The question is which of 10 crystals of two elements has a minimum direct gap of 1.86 eV, within 0.20 eV. The minimum direct gap is calculated with mBJ in VASP, one candidate at a time. Before these calculations, each structure was relaxed with r2SCAN. The following table lists the candidates with the mean atomic mass of each, taken as known.

```
candidate  structure  mean atomic mass (u)
GeO2          rutile                  34.9
SnTe       rock salt                 123.2
MgSe       rock salt                  51.6
GeTe             R3m                 100.1
CaCl2           Pnnm                  37.0
In2O3           Pbcn                  55.5
InSb        wurtzite                 118.3
Ag2S            Cmcm                  82.6
NaN3            R-3m                  16.3
PbSe       NiAs type                 143.1
```

For crystals of two elements, earlier calculations indicate that where the mean atomic mass is higher, the minimum direct gap is mostly smaller. This trend steers the search.

The calculation for SnTe, the first candidate, yields a minimum direct gap of 0.25 eV.

Since the result lies below the target, the next candidate should have a lower mean atomic mass. The crystal GeTe, with 100.1 u, gives 0.87 eV.

The last two results, taken on a straight line, point to a mean atomic mass of about 63.2 u, so In2O3 is chosen, whose mean atomic mass of 55.5 u is closest among those left. It gives 2.90 eV.

A linear estimate through the previous two points places the target at a mean atomic mass near 78.3 u. Of the untried candidates, Ag2S with 82.6 u lies closest and comes out at 1.94 eV.

This result lies within the tolerance, and the crystal is the one sought.